## Selecting from crystals of four elements by minimum direct gap

This section looks for a crystal among 12 crystals of four elements whose minimum direct gap is 1.7 eV, within 0.2 eV. Candidates are calculated one after another with HSE06@PBE in GPAW 26.7.0. All structures were first relaxed with PBEsol, and these relaxed structures were used here.

Known values of mean atomic mass for all candidates are listed here.

| candidate | structure | mean atomic mass (u) |
|---|---|---|
| SrZn2AsP | P3m1 | 64.9 |
| Al4GaBN6 | Cm | 22.7 |
| ZnBe2Cd3Se6 | P1 | 74.5 |
| Cd3HgSeS3 | P3m1 | 89.1 |
| Zn2BeHgTe4 | C2 | 106.3 |
| Ba2CdWO6 | Fm-3m | 66.7 |
| Li3AgPCl | R3m | 32.5 |
| InCdSbS4 | I-4 | 68.2 |
| TaNbBi2O8 | Pm | 68.3 |
| Mg2InTlI8 | Cmmm | 115.3 |
| BaZrP2O8 | P-3m1 | 34.9 |
| Ga3InB2P6 | P3m1 | 44.3 |

Guided by earlier results for crystals of four elements, the search assumes that a higher mean atomic mass mostly means a smaller minimum direct gap. Starting with Ba2CdWO6, the calculation gives 5.1 eV. That is too high, so a crystal with a higher mean atomic mass comes next: Mg2InTlI8, with 115.3 u. It gives 1.1 eV. Drawing a straight line through the last two points, the target lies near a mean atomic mass of 108.0 u. The closest candidate left is Zn2BeHgTe4, at 106.3 u, with a result of 1.8 eV. This is the crystal that was looked for, so the search ends here.